We seek a crystal with a density of 7.0 g/cm³, within 0.2 g/cm³, among 17 crystals that contain zirconium. Each candidate is calculated in turn with PBEsol, using Quantum ESPRESSO.

The mean atomic mass is already known for every candidate. The table below lists it.

```
candidate      structure  mean atomic mass (u)
ZrHf2Ti5N4          Amm2                  62.0
Zr3NbC4            Pm-3m                  51.8
ZrTi2N2O            I4mm                  38.5
Sc2ZrPbO6            R32                  48.4
Zr3P4              I-43d                  56.8
Zr4CuAuSe8         F-43m                  89.8
Zr2TiNb3           P-6m2                  84.8
ZrHfCo4Ge4          Cmmm                  79.6
ZrSeO             P4/nmm                  62.1
Zr2Al4C5            R-3m                  31.9
KCaZrBiO6          F-43m                  47.5
Cs3Zr3CuAu2N6       C222                  80.9
ZrPdTe4             C2/m                 118.0
Ca2ZrSnO6          Fm-3m                  38.6
ZrPd2Si2          I4/mmm                  72.0
ZrHfAlN3            P3m1                  56.5
ZrTiW2N2            Amm2                  89.1
```

Earlier work on crystals that contain zirconium links the mean atomic mass to the density. Where the mean atomic mass is higher, the density is mostly higher as well. This guides the selection.

For the first candidate, ZrTi2N2O, the density is 6.2 g/cm³.

The target lies above this value. The next crystal should have a higher mean atomic mass, and Sc2ZrPbO6, at 48.4 u, is chosen. Its result is 6.4 g/cm³.

A linear estimate based on the two most recent results suggests a mean atomic mass of about 78.1 u. The nearest remaining crystal is ZrHfCo4Ge4, whose mean atomic mass is 79.6 u. It gives 9.4 g/cm³.

Drawing a straight line through the two latest results gives a mean atomic mass of roughly 54.6 u. Among those left, ZrHfAlN3 lies nearest, at 56.5 u. It yields 8.8 g/cm³.

Since the result is too high, a candidate with a lower mean atomic mass is chosen. Zr3NbC4 has a mean atomic mass of 51.8 u and gives 7.0 g/cm³.

This is the crystal that was looked for. No further candidate needs to be examined.